### A target density among crystals that contain tin

Which of 15 crystals that contain tin has a density of 6.5 g/cm³, within 0.2 g/cm³? The density is calculated with SevenNet-0 in SevenNet, one candidate at a time. Each candidate comes with a known mean atomic mass:

\begin{tabular}{lrr}
\hline
candidate & structure & mean atomic mass (u) \\
\hline
MnCu2SnS4 & I-42m & 53.6 \\
Sn2Pb6Te5Se3 & Amm2 & 147.2 \\
CdSn2Pb3Se6 & Cmmm & 120.4 \\
MgSnPb3Te2Se3 & Cm & 125.7 \\
Cd2SnSe3 & P-3m1 & 96.7 \\
Sr2NbSnO6 & I4/m & 48.3 \\
BaSnO2F2 & R3m & 54.3 \\
Si7SnC8 & P3m1 & 25.7 \\
Zn2SnPbAs4 & Ama2 & 94.5 \\
ZrHfTiNi3Sn3 & Cm & 94.4 \\
Sc3CdAg2Sn3 & Amm2 & 91.0 \\
VNi2Sn & Heusler & 71.8 \\
TiGe2SnO6 & P4/mmm & 40.8 \\
SnO2 & rutile & 50.2 \\
TiGe2SnO6 & Fm-3m & 40.8 \\
\hline
\end{tabular}

Earlier results for crystals that contain tin show that those with a higher mean atomic mass mostly have a higher density, and this guides the choice.

First up is MgSnPb3Te2Se3, with a result of 7.0 g/cm³. Too high, so the search moves to a lower mean atomic mass. CdSn2Pb3Se6, at 120.4 u, gives 7.1 g/cm³. CdSn2Pb3Se6 goes the wrong way, which shows that mean atomic mass is not all that matters. The search continues from here. Since the value is too high, Zn2SnPbAs4 follows, with its lower mean atomic mass of 94.5 u. The result is 5.8 g/cm³. A straight line through the last two results puts the target at a mean atomic mass of about 108.4 u. Of those left, Cd2SnSe3 comes nearest (96.7 u), and it gives 6.4 g/cm³. This crystal is the one that was looked for, so the search ends here.